## Linear thermal expansion coefficient at 300 K of RuSe2 (Pa-3) as a function of pressure

Using Quantum ESPRESSO with PBEsol, we search for the pressure that brings the linear thermal expansion coefficient at 300 K of RuSe2 (Pa-3) to 6.57 ×10⁻⁶/K within 0.06 ×10⁻⁶/K. Calculations are available only at 0, 1.5, 3, 4.5 and 6 GPa.

A first calculation at 0 GPa yields 6.91 ×10⁻⁶/K.

An end setting was tried first, and its result exceeded the target. Settings on one side are left, so 3 GPa is run next, yielding 6.23 ×10⁻⁶/K.

The linear estimate is about 1.5 GPa. Its nearest available setting, 1.5 GPa, returns 6.55 ×10⁻⁶/K.

This is within tolerance of the target, and no further runs are needed.

The complete sequence of runs is given in the following table.

```
pressure (GPa),linear thermal expansion at 300 K (×10⁻⁶/K)
0,6.91
3,6.23
1.5,6.55
```